At which strain along [0001] under uniaxial stress does the band gap of ZnO (wurtzite) reach 0.97 eV, within 0.01 eV? We answer this with calculations using PBEsol+D3 in SIESTA 5.4.2. We can only run the calculations at the following settings: -2, -1, 0, +1 and +2 %. Values in between are not available.

Our first run is at 0 %. It gives 0.95 eV.

That is too low, and one run alone does not tell us which way to go, so we make a second run at −1 %. It gives 0.97 eV.

Good, that lies within the tolerance of the target value. The search ends here.